**Tuning the lattice parameter a of K2ZrWO6 (P4/mmm) by varying the pressure**

Using PET-OMat-S in UPET 0.3.1, we searched for the pressure at which the lattice parameter a of K2ZrWO6 (P4/mmm) came to 4.0297 Å, within 0.0040 Å. Calculations could be done only for the settings 0, 3, 6, 9 and 12 GPa, and no values between or beyond these were available.

The search began at 0 GPa, with a result of 4.0755 Å. At this point the value was too high. From physics, pressure usually shortens the lattice parameters. Following this, 6 GPa was run next and gave 4.0313 Å. Since this lay within the tolerance, no further runs were needed, and two runs had been made in total.